Suppose we want the volume per atom of Zn13Fe (C2/m) to be 14.968 Å³, give or take 0.030 Å³. What biaxial strain in the (001) plane is needed? Calculations with PBE, using VASP, will tell us. We are limited to a fixed set of settings here, namely -2, -1, 0, +1 and +2 %, so no other values can be chosen.

We begin at 0 %, which gives 14.627 Å³. At the moment the value is too low. It helps to recall that stretching a crystal usually gives it more volume. Following this, we choose +1 %, and the result is 14.796 Å³. Fitting a straight line to the last two runs puts the target at about +2.0 %. Running at the nearest available setting, +2 %, we obtain 14.950 Å³. This is near enough to 14.968 Å³, so we stop after three runs.

To sum up, the following table gathers the runs described so far, listed in the order in which they were done.

| strain (%) | volume per atom (Å³) |
|---|---|
| 0 | 14.627 |
| 1 | 14.796 |
| 2 | 14.950 |